## Selecting among crystals of four elements by isotopically pure lattice thermal conductivity at 300 K

To find which of 8 crystals of four elements reaches an isotopically pure lattice thermal conductivity at 300 K of 15 W/(m K) within 1 W/(m K), the candidates are calculated one after another with UPET at the PET-OMat-S+D3(BJ) level.

The transverse speed of sound of each candidate is known from earlier calculations and is listed in the following table.

| candidate | structure | transverse speed of sound (km/s) |
|---|---|---|
| Al2InSbP2 | Imm2 | 2.8 |
| Al4Sb2AsP | I-42m | 3.0 |
| MgCu2GeTe4 | I-42m | 1.8 |
| Zn2BeSe2S | Imm2 | 2.7 |
| AlGaIn2P4 | P-4m2 | 3.0 |
| Al2GaAsP2 | I-4m2 | 3.6 |
| Zn3HgSeS3 | R3m | 2.2 |
| LiGeBSe4 | I-4 | 1.9 |

Earlier results for crystals of four elements point to a common trend: where the transverse speed of sound is higher, the isotopically pure lattice thermal conductivity at 300 K is mostly higher as well. This relation guided the choice of candidates.

Calculated first, AlGaIn2P4 has an isotopically pure lattice thermal conductivity at 300 K of 36 W/(m K). As the result exceeds the target, the search turns to a crystal with a lower transverse speed of sound, namely Zn3HgSeS3 (2.2 km/s), and obtains 4 W/(m K). The linear estimate points to a transverse speed of sound of about 2.5 km/s, and among the crystals still available Zn2BeSe2S, at 2.7 km/s, lies closest. It gives 15 W/(m K). The crystal thus satisfies the requirement, and the search concluded after three runs.